Find the pressure for which the density of Sb (R-3m) equals 7.168 g/cm³, within 0.030 g/cm³. The calculations use PBEsol and run in Quantum ESPRESSO. Calculations are available only at 0, 1, 2, 3 and 4 GPa.

The first run is at 0 GPa. It gives 6.762 g/cm³. We have a value that is too low. It is known that pressure raises the density. This points to 1 GPa as the next setting. That run gives 6.907 g/cm³. By a linear estimate, the target is reached at about 2.8 GPa. We take 3 GPa, the nearest setting. The run gives 7.163 g/cm³. The target of 7.168 g/cm³ is reached within the tolerance. The search ends after three runs.